# Target maximum zone-centre phonon frequency without LO shift of SrBiSbO6 (P312): scan over pressure

This search looked for the pressure at which SrBiSbO6 (P312) had a maximum zone-centre phonon frequency without LO shift of 678.0 cm⁻¹, within 4.0 cm⁻¹. All runs used PBEsol in VASP. The available settings were 0, 5, 10, 15 and 20 GPa, and no runs were made at other values.

The first run, at 20 GPa, gave 715.9 cm⁻¹.

The first result, obtained at the end of the available range, was too high. Only one direction was left to search, and 15 GPa was tried next. It gave 696.5 cm⁻¹.

A linear estimate from the last two runs put the target at about 10.2 GPa, so we ran at 10 GPa, the closest setting available. It gave 676.1 cm⁻¹.

The value fell within the tolerance around the target of 678.0 cm⁻¹, which ended the search.

All runs made so far are collected in the following table in the order they were carried out.

| pressure (GPa) | max. phonon at Γ, no LO shift (cm⁻¹) |
|---|---|
| 20 | 715.9 |
| 15 | 696.5 |
| 10 | 676.1 |